At what biaxial strain in the (001) plane does Si3Ge3N8 (Imm2) get a band gap of 1.77 eV, within 0.02 eV? Calculations with PBEsol in Quantum ESPRESSO answer that. As for the grid, it covers 0, +1, +2 and +3 % and nothing in between, since no other settings could be run.

First try: 0 %, which gives 2.09 eV. With the first run at the end of the range already too high, the search could only move one way. Running +2 % gave 1.97 eV. Since the change was in the right direction but too small, +3 % comes next, with 1.78 eV. That is within tolerance of the target, so the search stops here.